### Finding the strain along [001] under uniaxial stress at which Co (fcc) reaches a target Sommerfeld coefficient

The question is at what strain along [001] under uniaxial stress the Sommerfeld coefficient of Co (fcc) equals 11.124 mJ/(K²·mol of atoms), give or take 0.030 mJ/(K²·mol of atoms). Each run is a PBEsol+DMFT calculation in w2dynamics. Relaxation of the structures was done separately, with PBEsol. DMFT describes the paramagnet at 600 K. Calculations can be done at -3, -2, -1 and 0 % and at no other setting.

At -1 %, the result is 11.601 mJ/(K²·mol of atoms). That is too high. One run alone does not tell which way to go, so the next is at -2 %. It gives 11.620 mJ/(K²·mol of atoms). That step made things worse. Going the other way, to 0 %, gives 11.107 mJ/(K²·mol of atoms). This meets the target, and we stop.